Calculations with GPAW at the PBE level are applied to 9 films that contain mercury, one at a time, to find a crystal whose ionisation energy is 4.95 eV within 0.04 eV. Earlier calculations provide the band gap for every candidate, as summarised below.

| candidate | crystal structure | film | band gap (eV) |
|---|---|---|---|
| Cd2HgTe2Se(100) | I-4m2 | 9.2 Å | 0.9 |
| Mn2HgS3(100) | Imm2 | 4.1 Å | 0.2 |
| ZnHgTeS(11-20) | R3m | 6.5 Å | 1.1 |
| HgCdSe2(11-20) | P3m1 | 8.8 Å | 1.1 |
| Zn2CdHgS4(11-20) | P3m1 | 4.0 Å | 2.2 |
| HgTe(110) | – | 14 Å, Te at the surface | 0.3 |
| HgAs2O6(11-20) | P-31m | 5.0 Å | 2.6 |
| ZnHgS2(11-20) | P3m1 | 8.0 Å | 1.5 |
| Hg2TeSe(11-20) | P3m1 | 4.6 Å | 1.5 |

Since earlier results for films that contain mercury show that those with a larger band gap mostly have a higher ionisation energy, the band gap of each candidate offered a guide to where its ionisation energy would lie.

Beginning with Zn2CdHgS4(11-20), one obtains an ionisation energy of 6.03 eV. Because the last value is too high, ZnHgTeS(11-20) is chosen next for its smaller band gap of 1.1 eV, yielding 5.48 eV. As the result exceeds the target, the search turns to a crystal with a smaller band gap, namely HgTe(110) (0.3 eV), and obtains 4.94 eV. The crystal thus satisfies the requirement, and the search concluded after three runs.